Which strain along [001] under uniaxial stress gives SnPb4Te4Se (Imm2) a band gap of 0.501 eV, within 0.003 eV? Runs with PBE in SIESTA are used to find it. Runs are available only at -1.2, 0, +1.2 and +2.4 %.

The search starts at -1.2 %. The result is 0.394 eV. The starting setting was the most extreme one available. Its value fell short of the target. Settings on the far side do not exist, so the search moved the other way. With 0 %, the value is 0.485 eV. The last step went the right way but not far enough. The next run is at +1.2 %. It gives 0.501 eV. No further runs are needed. The tolerance is met.